The mean nearest-neighbour distance of AlGa4Sb5 (Imm2) should reach 2.4967 Å, within 0.0090 Å. The share of Sb replaced by As needed for this is found from optB88-vdW calculations in CP2K 2026.2. Calculations are available only at the following settings: 0, 40, 60, 80 and 100 %.

The search begins at 80 %, with a result of 2.5148 Å. Since the value is too high and its trend unknown, a second run is made at 100 %. It yields 2.4914 Å. This is within the tolerance, which ends the search after two runs.